For YCu5 (P6/mmm), the density should be 7.83 g/cm³, within 0.01 g/cm³. Which biaxial strain in the (0001) plane gives this? optB88-vdW calculations in SIESTA 5.4.2 are used to find out. Runs are possible only at -1.5, -1, -0.5 and 0 %.

The calculation at 0 % comes first. It gives 7.69 g/cm³.

At this point the value is too low. The next setting follows from a known fact: stretching a crystal usually lowers its density. So we take −1 %. This gives 7.78 g/cm³.

From the last two runs, a straight line puts the target at about −1.56 %. The nearest setting is −1.5 %. There we get 7.83 g/cm³.

That is close enough. The search took three runs.

The runs are collected in the following table, in the order they were made.

\begin{tabular}{lr}
\hline
strain (\%) & density (g/cm³) \\
\hline
0 & 7.69 \\
-1 & 7.78 \\
-1.5 & 7.83 \\
\hline
\end{tabular}